I search for the strain along [010] under uniaxial stress that gives PdSeS (Pca2_1) a transverse strain of 0.28 % (tolerance 0.05 %), calculating with rev-vdW-DF2 in VASP 6.6.1. Runs are possible at -3, -1.5, +1.5 and +3 % only, so I have to work with those points.

First run at +3 %: -0.48 %. The value so far is too low. Since a crystal that is stretched in one direction usually shrinks across it, I moved to -1.5 %, which gives 0.26 %. That is inside the tolerance, and I need no further runs.